At what pressure is the maximum zone-centre phonon frequency without LO shift of LaLuO3 (P3m1) equal to 553.52 cm⁻¹, within 2.00 cm⁻¹? We answer with PBEsol runs in GPAW. Runs are possible only at 0, 3, 6 and 12 GPa.

A first run at 0 GPa yields 519.24 cm⁻¹.

The first run, at an end of the range, falls short, so the remaining candidates all lie on one side of it. The next, 6 GPa, yields 536.87 cm⁻¹.

A linear estimate gives about 11.7 GPa. The nearest setting that can be run is 12 GPa. It gives 553.30 cm⁻¹.

Close enough to 553.52 cm⁻¹, within the tolerance. Done.